### Selection of crystals of space group Fm-3m that contain fluorine by minimum direct gap

Calculations with G0W0@PBE in VASP are used to search 8 crystals of space group Fm-3m that contain fluorine for a minimum direct gap of 8.7 eV, within 0.1 eV. One candidate is calculated at a time. Prior to these calculations, all structures were relaxed with PBE. Known values of the mean atomic mass for the candidates are as follows.

| candidate | mean atomic mass (u) |
|---|---|
| Cs2NaBiF6 | 61.2 |
| K2SiF6 | 24.5 |
| Rb2SiF6 | 34.8 |
| Cs2RbInF6 | 58.0 |
| Cs2NaYF6 | 49.2 |
| Ag2SiF6 | 39.8 |
| Rb2NaYF6 | 39.7 |
| Cs2SiF6 | 45.3 |

Within crystals of space group Fm-3m that contain fluorine, earlier results show a smaller minimum direct gap for most of those with a higher mean atomic mass. This serves as a guide in choosing among the candidates.

A first calculation, for Cs2NaYF6, gives 10.2 eV. Since the result exceeds the target, the next candidate should have a higher mean atomic mass. This is Cs2RbInF6 (58.0 u), which gives 8.8 eV. This is the crystal that was sought, and the search ends.